# Target change in volume per atom among point defects in crystals that contain iridium

The question here is which of 8 point defects in crystals that contain iridium has a change in volume per atom of 0.64 %, to within 0.09 %. We calculate the change in volume per atom for one candidate at a time with r2SCAN+SOC in the unnamed code.

Earlier calculations provide the distance to the site's neighbours for every candidate, shown here.

| candidate | crystal structure | defect | mean distance to neighbours (Å) |
|---|---|---|---|
| Ir3S8 | R-3 | Cl-doped, cell of 33 atoms | 2.50 |
| NbIr | P4/mmm | Ti-doped, cell of 32 atoms | 2.81 |
| IrO2 | rutile | 25% Se | 2.02 |
| VIr3 | Cu3Au type | W-doped, cell of 32 atoms | 2.71 |
| Ir | fcc | Nb-doped, cell of 36 atoms | 2.73 |
| VIr | P4/mmm | W-doped, cell of 32 atoms | 2.70 |
| BaGa6Ir | P4/mmm | La-doped, cell of 32 atoms | 3.41 |
| NiPd2IrGe2 | P4/nmm | 25% In | 2.66 |

The choice is guided by earlier results for point defects in crystals that contain iridium, in which candidates with a larger distance to the site's neighbours mostly have a smaller change in volume per atom.

Starting with NiPd2IrGe2 with 25% In, the result is 4.49 %. Since the value is too high, a crystal with a larger distance to the site's neighbours comes next. That is Ti-doped NbIr, at 2.81 Å, and it yields −0.31 %. The linear estimate from the last two results is a distance to the site's neighbours of about 2.78 Å. The closest remaining candidate is Nb-doped Ir, at 2.73 Å, which gives 0.54 %. Too low, then, so we look for a smaller distance to the site's neighbours and pick W-doped VIr3 (2.71 Å). The result is 0.64 %. This crystal is the one sought, which ends the search after four runs.